Question: which of 15 crystals of three elements has a maximum zone-centre phonon frequency without LO shift of 446.94 cm⁻¹, within 30.00 cm⁻¹? The maximum zone-centre phonon frequency without LO shift is calculated for one candidate at a time with SevenNet-l3i5 in SevenNet.

Mean nearest-neighbour distance of each candidate, from earlier calculations:

| candidate | structure | mean nearest-neighbour distance (Å) |
|---|---|---|
| Ca2In2O5 | I4/mmm | 2.24 |
| Cu3Ag2Se4 | P-43m | 2.53 |
| WMoO6 | P4/mmm | 1.93 |
| Mn2GeO4 | spinel | 1.93 |
| Ti4CrN5 | I4/m | 2.09 |
| Al7Co4Ni3 | P3m1 | 2.44 |
| GeCO4 | I-4 | 1.47 |
| LiBiO2 | R-3m | 2.39 |
| Ga4InAs5 | I-4m2 | 2.52 |
| Sn2SN2 | Immm | 2.28 |
| ScFeCo | Imma | 2.54 |
| CoCu5Sn6 | R-3 | 2.56 |
| Mg2CuO3 | Immm | 2.10 |
| ScAuO3 | C2/c | 2.04 |
| ScAl3O6 | R3 | 1.90 |

Among crystals of three elements, those with a larger mean nearest-neighbour distance have mostly had a lower maximum zone-centre phonon frequency without LO shift in earlier results. The choice follows this trend.

1. First candidate: ScFeCo, with a maximum zone-centre phonon frequency without LO shift of 254.65 cm⁻¹.
2. Being below the target, this result points to a crystal with a smaller mean nearest-neighbour distance. Sn2SN2, whose mean nearest-neighbour distance is 2.28 Å, gives 642.27 cm⁻¹.
3. The last two results, joined by a straight line, place the target near a mean nearest-neighbour distance of 2.41 Å. Of the remaining candidates, LiBiO2 (2.39 Å) is closest. Result 439.00 cm⁻¹.

That matches the target within tolerance. The search ends with this crystal.